Search over biaxial strain in the (001) plane for a target band gap in Cs2TiCu2Se4 (P4_2/mcm)

At which biaxial strain in the (001) plane does the band gap of Cs2TiCu2Se4 (P4_2/mcm) come to 1.224 eV, within 0.010 eV? This is determined by calculations with PBEsol in VASP 6.6.1. Calculations are restricted to the settings -3, -2, -1 and 0 %.

Starting at 0 %, the result is 1.308 eV. Setting −2 % was chosen next. The first run, at the end of the available range, had given a value above the target, which leaves only settings on one side. The run with −2 % gives 1.189 eV. A straight line through the last two runs reaches the target at about −1.4 %. The nearest available setting, −1 %, gives 1.247 eV. Neither −2 % nor −1 % gives a result within tolerance, although the target of 1.224 eV lies between them and no setting exists in between. The better of the two is −1 %, at 1.247 eV. A linear estimate places the target at approximately −1.4 %.